Goal: find, among 8 crystals of space group Cm that contain selenium, a crystal whose band gap is 0.219 eV give or take 0.030 eV. Method: HSEsol, code: VASP 6.6.1, one crystal per run. The atomic positions and cell shapes used here were obtained earlier with r2SCAN.

The candidates and their known mean atomic mass are listed in the table below.

```
candidate,mean atomic mass (u)
Mg6Te4SeS,63.94
Ge2Bi2Te4Se,128.07
Al2Se2S,48.79
In2Se2S,83.93
ScAl2InSe6,68.76
Sc2AlGaSe6,66.04
Ga2Se2S,65.89
Cd7Te5SeS,109.71
```

Among crystals of space group Cm that contain selenium, a higher mean atomic mass mostly goes with a smaller band gap, according to earlier results. This tells us where to look first.

We begin with Cd7Te5SeS and obtain 1.167 eV. Too high. The next candidate is Ge2Bi2Te4Se, with a higher mean atomic mass of 128.07 u, and it gives 0.202 eV. The result lies within the tolerance, so this crystal is the one we wanted.